Target: a bulk modulus of 159.39 GPa, within 6.00 GPa. Candidates: 10 crystals of space group C2 that contain nitrogen. Each is calculated in turn with MACE-MPA-0, using MACE 0.3.16.

The volume per atom of each candidate is known from earlier calculations and listed below.

```json
[
  {"candidate": "Ti7CrCN3", "volume per atom (Å³)": 12.6},
  {"candidate": "ZrHf2CN2", "volume per atom (Å³)": 12.0},
  {"candidate": "Zr2Hf4C5N", "volume per atom (Å³)": 12.6},
  {"candidate": "SiGe3Sn2N8", "volume per atom (Å³)": 12.6},
  {"candidate": "Ge3Sn3N8", "volume per atom (Å³)": 13.5},
  {"candidate": "Y2Sc2GaInN6", "volume per atom (Å³)": 12.8},
  {"candidate": "HfTi4RuC2N4", "volume per atom (Å³)": 10.0},
  {"candidate": "Ga5Sb2AsN2", "volume per atom (Å³)": 20.0},
  {"candidate": "ZrTi5C2N2", "volume per atom (Å³)": 12.2},
  {"candidate": "TaNb7C4N4", "volume per atom (Å³)": 11.3}
]
```

Earlier results for crystals of space group C2 that contain nitrogen show that those with a larger volume per atom mostly have a lower bulk modulus. This guides the choice. Starting with ZrHf2CN2, the calculation gives 282.20 GPa. The result is above the target. A larger volume per atom is needed, so Ge3Sn3N8 (13.5 Å³) comes next and gives 145.35 GPa. By a straight line through the last two points, the target lies near a volume per atom of 13.3 Å³. Y2Sc2GaInN6, with 12.8 Å³, comes closest and gives 134.60 GPa. Here the rule of thumb fails: Y2Sc2GaInN6 moved the result away from the target. Volume per atom is not the whole story. The search goes on. Since the value is too low, the next candidate has a smaller volume per atom: ZrTi5C2N2, with 12.2 Å³. Result: 198.50 GPa. To lower the result, the next crystal has a larger volume per atom: Ti7CrCN3, 12.6 Å³, giving 161.70 GPa. The target of 159.39 GPa is met by Ti7CrCN3, at 161.70 GPa.